## The density of states near the Fermi level of films that contain vanadium: a search for a set value

Here we have 10 films that contain vanadium. We want one whose density of states near the Fermi level is 0.845 states/eV per atom, give or take 0.040 states/eV per atom. The runs use PBE in GPAW 26.7.0, one candidate at a time. The table shows the mean nearest-neighbour distance for each candidate. These values come from earlier calculations.

```
candidate	crystal structure	film	mean nearest-neighbour distance (Å)
HfVGe(001)	I4/mmm	21.6 Å	2.66
VW2Si2Ge(110)	–	9 Å, V at the surface	2.57
VS(100)	Pnma	11.7 Å	2.32
VReSi4(100)	C2/m	3.9 Å	2.52
Ta2V3B10(11-20)	–	8 Å, Ta at the surface	1.90
Nb5V2Mn3(010)	–	11 Å, V at the surface	2.58
VO2(001)	rutile	5.7 Å	1.78
ScVGe4(110)	F222	8.8 Å	2.57
Nb3V2C5(001)	–	11 Å, V at the surface	2.11
TiNb3V2(010)	–	14 Å, Ti at the surface	2.67
```

Among films that contain vanadium, a larger mean nearest-neighbour distance mostly goes with a higher density of states near the Fermi level. Earlier results show this. It guides our choice.

First we calculate Nb5V2Mn3(010). Its density of states near the Fermi level is 1.113 states/eV per atom. The value is above the target. Next comes VS(100), whose mean nearest-neighbour distance is smaller at 2.32 Å. The result is 0.869 states/eV per atom. This crystal meets the target of 0.845 states/eV per atom. The search ends after two runs.